Finding the strain along [100] under uniaxial stress that gives La3NbO7 (Cmcm) a wanted mean nearest-neighbour distance

Calculations with PET-MAD-S 1.6 in UPET 0.3.1 are used to determine the strain along [100] under uniaxial stress at which the mean nearest-neighbour distance of La3NbO7 (Cmcm) comes to 2.1555 Å, within a tolerance of 0.0005 Å. The settings available for the runs are limited to -2.4, -1.2, 0, +1.2 and +2.4 %.

We begin at 0 %, where the calculation yields 2.1576 Å. The result up to this point is too high. It is known that stretching a crystal usually moves its atoms apart, so the setting has to be shifted accordingly, and with -2.4 % the calculation gives 2.1530 Å.

The linear estimate based on the two most recent runs is about -1.1 %. Since -1.2 % is the nearest setting available, we calculate there and find 2.1552 Å. With this result inside the tolerance, the search stops, having taken three runs in total.